We seek the pressure for which the calculated density of Mg (hcp) equals 1.831 g/cm³ within 0.004 g/cm³. All runs use LAK in VASP. For this question, the available settings are 0, 0.5, 1 and 2 GPa only.

At 0 GPa, the starting point, the result is 1.809 g/cm³. The value so far is too low. Since pressure raises the density, the next setting is 0.5 GPa, which gives 1.831 g/cm³. This meets the target of 1.831 g/cm³ within the tolerance. The search is complete.